The volume per atom of Mg4ZnCdO6 (Pm) as a function of biaxial strain in the (001) plane

The aim here is to find the biaxial strain in the (001) plane that gives Mg4ZnCdO6 (Pm) a volume per atom of 9.892 Å³, within 0.010 Å³. I ran the calculations with r2SCAN in the unnamed plane-wave code. Runs can be done at -1, -0.5, 0, +0.5 and +1 % and at no other setting.

At 0 %, the first run gave 10.039 Å³. At this point the result was too high. It is known that stretching a crystal usually gives it more volume, and that told me which side to search on. The next setting was -1 %, with a result of 9.890 Å³.

Since this lies within the tolerance, no further runs were needed. The search took two runs in total. By interpolating between the runs, I place the exact target of 9.892 Å³ at about -0.987 %.